Target: a band gap of 2.5 eV, within 0.2 eV, from a pool of 10 crystals that contain yttrium. Each run covers one candidate, using LDA in GPAW 26.7.0. Prior to these calculations, each structure was relaxed using r2SCAN. The candidates and their known mean atomic masses are as follows.

\begin{tabular}{lrr}
\hline
candidate & structure & mean atomic mass (u) \\
\hline
RbYBr2Cl2 & R3m & 67.51 \\
YAl3N4 & Pmmm & 28.23 \\
Y6ScGaN8 & P2/m & 47.51 \\
Y4S3O3 & P2/m & 49.98 \\
YAl3O6 & C2/m & 26.58 \\
YOs2 & P6\_3/mmc & 156.46 \\
KYBr2Cl2 & R3m & 59.79 \\
LuYIn6 & P4/mmm & 119.10 \\
LuYZn17 & R3m & 72.39 \\
Y2Sc4Al3InN10 & C2/m & 34.67 \\
\hline
\end{tabular}

Guiding the search is a trend seen earlier in crystals that contain yttrium, whose members with a higher mean atomic mass mostly show a smaller band gap.

Starting from LuYZn17, the calculated band gap is 0.0 eV. Since the result falls short, the next pick has a lower mean atomic mass: YAl3O6 at 26.58 u, yielding 4.5 eV. A linear estimate based on the last two results gives a mean atomic mass of about 46.94 u. Of the remaining crystals, Y6ScGaN8 is closest at 47.51 u, and its result is 0.3 eV. A straight line through the last two results puts the target at a mean atomic mass of about 36.55 u. Of the candidates left, Y2Sc4Al3InN10 comes nearest with 34.67 u, and it gives 0.9 eV. Too low. Moving to a lower mean atomic mass, we try YAl3N4 (28.23 u) and get 1.5 eV. After five runs, no untried candidate has a mean atomic mass between 26.58 u and 28.23 u, which is the range where the results and the search rule place the wanted crystal. Closest was YAl3N4, with 1.5 eV.